The search covers 11 crystals that contain tantalum, of which one with a transverse speed of sound of 2.23 km/s, to within 0.09 km/s, is required. Each candidate is calculated individually with PET-OMat-S in UPET 0.3.1. Previous calculations supply the following values of the mean nearest-neighbour distance for the candidates.

```
candidate,mean nearest-neighbour distance (Å)
TiTa2NbN4 (Pmm2),2.212
TaIr (P4/mmm),2.811
Ta3NiSi4 (Pm),2.429
TiTaNb2N4 (P4mm),2.189
TaNbV2Se8 (P-1),2.523
Ta2WCN2 (P-6m2),2.202
Ta2NbB2 (P4/mbm),2.239
Ta2Nb3N5 (P-6m2),2.236
Ta3Nb2VN6 (P-6),2.074
TaNb4P5 (Amm2),2.551
TaNb3Mo2 (P-3m1),2.802
```

In earlier results for crystals that contain tantalum, the mean nearest-neighbour distance and the transverse speed of sound mostly move in opposite directions, those with a larger mean nearest-neighbour distance having a lower transverse speed of sound. This serves as a guide to the choice.

The first candidate is Ta3NiSi4, for which the transverse speed of sound comes out as 2.54 km/s.

To lower the result, the search moves to a larger mean nearest-neighbour distance, selecting TaNbV2Se8 (2.523 Å). The value obtained is 2.60 km/s.

For TaNbV2Se8, the value departs from the target rather than approaching it. This shows that the mean nearest-neighbour distance is not all that matters, and further candidates are considered. Being too high, this value points to a crystal with a larger mean nearest-neighbour distance. TaNb4P5, with 2.551 Å, is calculated next and gives 4.04 km/s.

With TaNb4P5, the result moves away from the target, in contrast to what the rule of thumb suggests. Since the mean nearest-neighbour distance is clearly not decisive by itself, the search is continued. Since the value exceeds the target, the next candidate should have a larger mean nearest-neighbour distance. The choice falls on TaIr (2.811 Å), which gives 2.28 km/s.

With this value, the crystal meets the target of 2.23 km/s and the search is complete after four runs.